The question here is which pressure brings the volume per atom of CrNiSe2 (P-3m1) to 14.6 Å³, with a tolerance of 0.1 Å³. The runs were done with PBEsol in VASP 6.6.1. Only the settings 0, 2.5, 5 and 7.5 GPa are available for runs.

Starting at 0 GPa, we get 15.5 Å³. The value so far is too high. Since pressure lowers the volume per atom, the next run uses 5 GPa, which gives 14.9 Å³. From the last two runs, a linear estimate places the target at about 7.5 GPa. At 7.5 GPa, the nearest available setting, we obtain 14.6 Å³. That is close enough to the target of 14.6 Å³, and the search stops.